## Finding the biaxial strain in the (0001) plane that gives W2Mo2TeSe7 (P3m1) the wanted mean nearest-neighbour distance

To find out at which biaxial strain in the (0001) plane the mean nearest-neighbour distance of W2Mo2TeSe7 (P3m1) equals 2.5451 Å within 0.0020 Å, a series of PBE+D3(BJ) runs was made in VASP 6.6.1. We only have calculations at -4.5, -3, -1.5 and 0 %, so those are the settings to choose from.

A first calculation at −1.5 % comes out at 2.5401 Å. The value so far is too low. Since stretching a crystal usually moves its atoms apart, the next setting to try is 0 %, which gives 2.5490 Å. This search has no setting that works. The target of 2.5451 Å sits between the results for −1.5 % and 0 %, which are next to each other among the available settings, and neither is close enough. Of the two, 0 % comes nearest with 2.5490 Å. A linear interpolation gives about −0.7 % for the target.